Among 12 crystals of three elements, the one sought has a maximum zone-centre phonon frequency without LO shift of 622.80 cm⁻¹, allowing 20.00 cm⁻¹. Its maximum zone-centre phonon frequency without LO shift is obtained candidate by candidate with MACE-MPA-0+D3(BJ) in MACE.

Each candidate's mean atomic mass, known beforehand, is given in the following table.

| candidate | structure | mean atomic mass (u) |
|---|---|---|
| GaInSe2 | P-6m2 | 85.6 |
| NaLaTe2 | R-3m | 104.3 |
| LiBiO2 | P4mm | 62.0 |
| LuScO3 | R32 | 53.6 |
| LuYO3 | R32 | 62.4 |
| Zn4TeSe3 | R3m | 78.3 |
| Zr3HfO8 | Pm | 48.3 |
| Ca4TeSe3 | Cm | 65.6 |
| Na2MgSn | P6_3/mmc | 47.2 |
| Mg4Zn3O7 | R3m | 29.0 |
| KNbS3 | R3m | 45.6 |
| AgIO4 | I-42m | 49.8 |

In earlier results for crystals of three elements, crystals whose mean atomic mass is higher mostly had a lower maximum zone-centre phonon frequency without LO shift. The search follows this rule within the family.

1. The search opens with LiBiO2, whose maximum zone-centre phonon frequency without LO shift comes out as 492.01 cm⁻¹.
2. The value is below the target. A candidate with a lower mean atomic mass, AgIO4 at 49.8 u, gives 746.31 cm⁻¹.
3. On a straight line through the previous two results, the target falls at a mean atomic mass of about 55.7 u. Next is LuScO3 (53.6 u), giving 615.74 cm⁻¹.

Here the crystal that was looked for is found, and no further candidates are needed.